This workflow looks for the biaxial strain in the (001) plane that brings the minimum direct gap of PbTiO3 (P4mm) to 1.57 eV, with a tolerance of 0.01 eV. The calculations use LDA in SIESTA. No run can be made at settings other than 0, +0.8, +1.6 and +2.4 %.

The starting point is 0 %, and the result there is 1.74 eV. With the first run at the edge of the available settings already too high, the search can only continue in one direction. It proceeds to +1.6 %, where the result is 1.57 eV. The search is complete after two runs, because this value is within the tolerance.